Using PBE in VASP, I looked for the biaxial strain in the (001) plane at which the minimum direct gap of Ta2NbAsO10 (Amm2) equals 2.6 eV to within 0.1 eV. The settings available to me were limited to -1.5, 0, +1.5 and +3 %.

My first run, at 0 %, gives 3.2 eV.

The value is above the target. With only one point I cannot yet tell the direction, so my second run is at +3 %, giving 2.6 eV. That result lies within the tolerance, so two runs were all it took.